We want a crystal with an ionisation energy of 8.06 eV, give or take 0.10 eV, from a set of 11 films with (110) faces. Each candidate gets its own PW91 calculation in GPAW 26.7.0. The crystal structures were relaxed beforehand with PBE.

For reference, the table below gives the band gap of the candidates, taken from earlier calculations.

```
candidate    crystal structure                    film  band gap (eV)
SiO2(110)               rutile                  12.0 Å            4.0
SiGeO4(110)             C222_1                  10.2 Å            4.0
AlAs(110)          zinc blende                   6.1 Å            0.4
In2SbP(110)                  –  8 Å, Sb at the surface            0.6
SiGe(110)          zinc blende         6.0 Å, H-capped            1.6
Ga2AsP(110)             Pmc2_1                   3.4 Å            2.0
Zn3SO2(110)             Cmc2_1                  15.5 Å            1.5
Li2O(110)         antifluorite                   4.9 Å            3.0
InSb(110)          zinc blende                   4.7 Å            1.1
AgGaS2(110)              I-42d                   8.2 Å            1.6
PbTe(110)            rock salt                  18.6 Å            0.8
```

Earlier results for films with (110) faces show that those with a larger band gap mostly have a higher ionisation energy. We use this to choose the next candidate.

The search opens with Zn3SO2(110), whose ionisation energy is 6.46 eV.

The last result sits below the target. Next comes Li2O(110), with its larger band gap of 3.0 eV, and it gives 4.73 eV.

The rule of thumb fails for Li2O(110), whose result moved away from the target. The band gap is clearly not the whole story. Since the result is too low, we turn to SiO2(110), which has a larger band gap (4.0 eV). It gives 8.05 eV.

That matches 8.06 eV within the tolerance, so this is our crystal.